For Ti3GeO8 (R3m), the goal is a mean nearest-neighbour distance of 1.773 Å, with a tolerance of 0.001 Å. The setting to vary is the biaxial strain in the (0001) plane, and each run is a rigid-ion Morse calculation in LAMMPS 22 Jul 2025. The available runs cover 0, +1.2, +2.4 and +3.6 % and nothing in between.

The first run, at 0 %, gives 1.754 Å. So far the result is too low, and stretching a crystal usually moves its atoms apart. That points the search toward +1.2 %, where the value becomes 1.761 Å. A straight line through the last two runs reaches the target at about +3.3 %. The nearest available setting is +3.6 %, which gives 1.773 Å. This result falls inside the tolerance, and the search stops here.